**Matching the minimum direct gap of ScInN2 (P-3m1) to a target value through the strain along [0001] under uniaxial stress**

The aim is a minimum direct gap of 1.29 eV for ScInN2 (P-3m1), within 0.01 eV. The strain along [0001] under uniaxial stress required is searched for with revTPSS in VASP. Structures relaxed previously with PBE were used for these calculations. No settings other than -2.4, -1.2, 0 and +1.2 % were considered in the runs.

The first calculation, at 0 %, results in 1.12 eV. Too low a value is obtained, so a second run is made at -1.2 % to establish the direction. The result is 1.21 eV. From the last two runs, a straight line suggests about -2.3 %. The closest setting available is -2.4 %, which yields 1.29 eV. With this, the tolerance is satisfied. In total, three runs were made.